Which of 12 crystals of four elements has a bulk modulus of 64.71 GPa, within 8.00 GPa? I calculate the bulk modulus candidate by candidate with SevenNet-l3i5 in SevenNet 0.13.0.

Known values of the mean nearest-neighbour distance, from earlier calculations, for each candidate:

| candidate | mean nearest-neighbour distance (Å) |
|---|---|
| Ti2GeSnO6 (Fm-3m) | 2.1192 |
| Hf5SN5O (Cm) | 2.1996 |
| MnGaInO4 (R3m) | 2.0376 |
| Cs4NbGaBr12 (R-3m) | 2.8188 |
| Ti2NiPt3Si2 (Pm) | 2.4327 |
| Cd3HgSeS3 (Pm) | 2.5939 |
| ZrHfTi2N4 (Pmmm) | 2.1936 |
| AlInAg2O4 (P1) | 2.0267 |
| Hg4Te2SeS (P4/mmm) | 2.8852 |
| Ta3Mo3C2N (P3) | 2.1335 |
| MnCoPd3Pt3 (Pmm2) | 2.7386 |
| Pb2SbAs3O12 (P312) | 1.9663 |

Among crystals of four elements, a larger mean nearest-neighbour distance has mostly gone with a lower bulk modulus in earlier results. I let this guide my choice.

My first calculation is for Cs4NbGaBr12. It gives 6.91 GPa. Too low. The next candidate has a smaller mean nearest-neighbour distance: Cd3HgSeS3 (2.5939 Å). The result is 50.87 GPa. From a straight line through the previous two points, I expect the target at a mean nearest-neighbour distance of roughly 2.5231 Å. I calculate Ti2NiPt3Si2 (2.4327 Å), the nearest one left, and obtain 143.41 GPa. Search closed without a match. From the results so far and the rule that guided the search, the wanted crystal should have a mean nearest-neighbour distance between 2.4327 Å and 2.5939 Å, but none of the untried candidates falls in that range. The closest result was that of Cd3HgSeS3, at 50.87 GPa.